Crystals of space group P4/mmm: screening by longitudinal speed of sound

This entry looks for a longitudinal speed of sound of 6.2 km/s, to within 0.1 km/s, among 10 crystals of space group P4/mmm, calculating one candidate at a time with MACE-MPA-0 in MACE.

For guidance, the table gives the known mean atomic mass of every candidate.

```
candidate  mean atomic mass (u)
TiVFe2                    52.62
Ba2GaSbO6                 56.21
TiGa                      58.80
Ba2TaRuO6                 65.27
TiAl2PbO6                 40.50
NaLaHf2O6                 61.49
ZnCuTe2                   96.03
HfAlNi6                   69.70
AgRh3                    104.15
TiTaPb2O6                 73.92
```

For crystals of space group P4/mmm, past results show a higher mean atomic mass usually together with a lower longitudinal speed of sound. Candidates are picked accordingly.

AgRh3 is calculated first and gives 4.8 km/s. With the value too low, TiTaPb2O6 comes next for its lower mean atomic mass of 73.92 u, and it gives 5.2 km/s. Since this falls short, a candidate with a lower mean atomic mass is chosen: TiVFe2 (52.62 u), which returns 6.2 km/s. This is the crystal we were looking for, so the search stops here.